**A target band gap among crystals of space group R-3m**

Which of 11 crystals of space group R-3m has a band gap of 1.374 eV, within 0.100 eV? The band gap is calculated for one candidate at a time with PBE0 in VASP 6.6.1. Before these calculations, the structures had been relaxed with PBEsol, which is a different method. We already know the mean atomic mass of each candidate. These values are listed here.

```
candidate,mean atomic mass (u)
Sr3Zr2Nb2O12,43
YTlTe2,137
K5CuSb2,63
LiCoO2,24
Cs2NaCoF6,46
InCuO2,53
LaCuO2,59
Cu3AgO2,55
CdPb3S4,108
Ba3Zr2Nb2O12,51
Pb2TeSe,155
```

To decide which candidate to try, we use what is known about crystals of space group R-3m. Earlier results show that those with a higher mean atomic mass mostly have a smaller band gap.

The first candidate is CdPb3S4. Its band gap comes out as 1.630 eV. The value exceeds the target, so a crystal with a higher mean atomic mass comes next. For YTlTe2, with 137 u, the result is 1.443 eV. This matches the target of 1.374 eV within the tolerance, so this crystal is the one we are looking for.